For Al5GaN6 (Cm), we look for the share of Al replaced by Sn that brings the maximum gap near the Fermi level to 3.935 eV, within 0.090 eV. The runs are done with LDA in Quantum ESPRESSO. Runs can only be done at 0, 6.67, 10 and 20 %. Nothing in between is available.

We start at 10 % and obtain 2.749 eV. With the value too low and no trend from one run, the next calculation at 20 % gives 2.033 eV. Wrong direction: the next setting is 0 %, on the opposite side, and it yields 3.886 eV. The target of 3.935 eV is met within the tolerance, and the search finishes after three runs.

Each run described in this section is given in the table, ordered by when it was made.

<table>
<tr><th>share replaced (%)</th><th>max. gap near the Fermi level (eV)</th></tr>
<tr><td>10</td><td>2.749</td></tr>
<tr><td>20</td><td>2.033</td></tr>
<tr><td>0</td><td>3.886</td></tr>
</table>